This memo reports a search among 9 crystals with the rock-salt structure for one with a density of 15.0 g/cm³, to within 0.4 g/cm³. Candidates are calculated one after another with RPBE+D3(BJ) using GPAW 26.7.0. Listed below is the mean atomic mass of each candidate, known in advance.

```
candidate  mean atomic mass (u)
TiC                          30
HgS                         116
ZrN                          53
CdO                          64
HfN                          96
TaN                          97
CaO                          28
ZrC                          52
MgO                          20
```

Earlier results for crystals with the rock-salt structure show that those with a higher mean atomic mass mostly have a higher density. This guides the choice of candidates. Run 1: TaN, with 16.7 g/cm³. With the result too high, the search moves to CdO, whose mean atomic mass is 64 u, a lower value. It yields 8.9 g/cm³. A straight line through the last two results puts the target at a mean atomic mass of about 90 u. Of the remaining candidates, HfN comes nearest (96 u), and it gives 15.0 g/cm³. The crystal meets the requirement, so no further candidates are checked. Total: three runs.